So here's the problem: for Al4BiSbP2 (Pmm2), what strain along [010] under uniaxial stress gives a volume per atom of 24.880 Å³, to within 0.030 Å³? We'll work it out with PBE+D3(BJ) calculations in SIESTA 5.4.2. We can only run the calculation at a fixed set of settings, namely -2.4, -1.2, 0, +1.2 and +2.4 %.

So first we try 0 %. That gives 25.206 Å³.

The current value is too high. It is known that stretching a crystal usually gives it more volume. Following that, the next setting is -2.4 %, with a result of 24.897 Å³.

This result is within the tolerance, which ends the search.